### Finding a given surface energy among films that contain niobium

The target is a surface energy of 1.74 J/m², within 0.07 J/m². The candidates are 11 films that contain niobium. They are calculated one after the other with PBE in VASP 6.6.1.

Below are the candidates with their mean nearest-neighbour distance, taken from earlier calculations.

```
candidate,crystal structure,film,mean nearest-neighbour distance (Å)
LiNbO3(11-20),R3c,7.8 Å,1.88
YNbO4(110),C2/c,14.4 Å,1.95
NbMoSi4(100),Cmmm,6.9 Å,2.59
NbW2(010),Fmmm,4.6 Å,2.64
LuNbO4(001),P2_1,10.7 Å,2.01
TiNbN2(11-20),P3m1,6.4 Å,1.94
NbO2(110),I4_1/a,10.3 Å,1.95
NbCr3C4(100),C2/m,14.4 Å,1.97
ScNbSi2(100),Pmn2_1,9.2 Å,2.52
NbN(11-20),WC type,8.9 Å,2.16
TaNbTc2(110),Heusler,6.8 Å,2.69
```

Earlier results for films that contain niobium show that a larger mean nearest-neighbour distance mostly goes with a higher surface energy. This guides the choice among these candidates.

We start with NbO2(110), which gives 0.82 J/m².

Below target. We move to a larger mean nearest-neighbour distance and calculate NbN(11-20), at 2.16 Å. This gives 2.86 J/m².

The last two results, joined by a straight line, suggest a mean nearest-neighbour distance of about 2.04 Å. Next is LuNbO4(001), whose mean nearest-neighbour distance of 2.01 Å comes nearest. It gives 1.71 J/m².

Its result lies within the tolerance of the target value, 1.74 J/m². This crystal is the one sought.